It was to be found at which biaxial strain in the (001) plane the Fermi velocity of Fe2NiPt (Pmmm) comes to 4.037 ×10⁵ m/s, within 0.009 ×10⁵ m/s. For this, calculations were run with PBEsol in GPAW 26.7.0. The answer has to be looked for among 0, +1, +2 and +3 %, since runs are possible at these settings only.

First, a run at 0 % was made, giving 4.121 ×10⁵ m/s. Since the first run already used an extreme setting and its value came out too high, the search could only continue in one direction. The next run was made at +1 %, which gave 4.100 ×10⁵ m/s. This moved toward the target but not far enough, and the next run was made further on, at +2 %. It gave 4.043 ×10⁵ m/s. This lies within the tolerance, and the search was stopped after three runs.